Calculations with PBEsol in GPAW 26.7.0 were used to determine the pressure at which the mean nearest-neighbour distance of HfTi3O8 (C222) reaches 1.9038 Å, within 0.0020 Å. No settings other than 0, 4, 8, 12 and 16 GPa were considered in the calculations.

At 0 GPa, the first run yields 1.9408 Å. The next run used 8 GPa, which gave 1.9203 Å. This setting was chosen on the side indicated by physics, since pressure usually brings the atoms closer together and the preceding value was too high.

A straight line through the last two runs reaches the target at about 14.4 GPa. The nearest available setting is 16 GPa, which gives 1.9039 Å. This value lies within the tolerance, so the search was concluded after three runs.